## The band gap of films that contain zinc and a search for a target value

The task is to find which of 10 films that contain zinc comes to a band gap of 1.2 eV, allowing 0.1 eV. The candidates are calculated with PBEsol in VASP 6.6.1, one at a time.

The table below lists the mean nearest-neighbour distance of each candidate, taken from earlier calculations.

```
candidate         crystal structure                    film  mean nearest-neighbour distance (Å)
ZnHgSe2(11-20)                  R3m                   6.2 Å                                 2.46
MgZn2CdS4(11-20)                R3m                   3.9 Å                                 2.29
BaZn2Sn2(100)                     –  7 Å, Ba at the surface                                 2.88
Zr2ZnNiGe2(010)                Immm                   3.8 Å                                 2.55
ZnCuSe2(11-20)                  R3m                   7.8 Å                                 2.33
Mg4ZnO5(001)                   Immm                   7.5 Å                                 2.03
Zn3CdO4(010)                     Cm                   6.6 Å                                 1.94
MgZn3O4(11-20)                 P3m1                   4.9 Å                                 1.90
HfZn2SnO6(010)               P2_1/c                   5.4 Å                                 1.94
ZnNiSn2(10-10)                    –  7 Å, Sn at the surface                                 2.52
```

Earlier results for films that contain zinc show that those with a larger mean nearest-neighbour distance mostly have a lower value of the band gap. This was used to guide the choice of candidates.

Starting with Zr2ZnNiGe2(010), the band gap comes out as 0.0 eV. The result lies below the target, so Mg4ZnO5(001) is tried next, as its mean nearest-neighbour distance is smaller (2.03 Å). It gives 1.5 eV. This is too high, so the next candidate has a larger mean nearest-neighbour distance: MgZn2CdS4(11-20), with 2.29 Å. It gives 2.8 eV. Against the rule of thumb, MgZn2CdS4(11-20) gives a value further from the target. So the mean nearest-neighbour distance is only a rough guide, and more candidates are tried. Since the result is above the target, a crystal with a larger mean nearest-neighbour distance is chosen next. This is ZnNiSn2(10-10), whose mean nearest-neighbour distance is 2.52 Å, and it gives 0.0 eV. A linear estimate points to a mean nearest-neighbour distance of about 2.42 Å. Among the remaining crystals, ZnHgSe2(11-20) is closest (2.46 Å). For it, 1.2 eV is found. This is within the tolerance of the target, so this crystal is the one that was looked for.